For Al5InN6 (Cm), the share of Al replaced by B is varied until the volume per atom comes within 0.20 Å³ of 11.31 Å³, with each setting calculated in VASP 6.6.1 at the PBEsol level. Runs are possible at the following settings only: 0, 20, 60, 80 and 100 %.

The search is started at 60 %, where 8.73 Å³ is found. With the value too low and the direction unknown, the next run is placed at 0 %, where 11.23 Å³ is found. With this result inside the tolerance, the search is complete after two runs.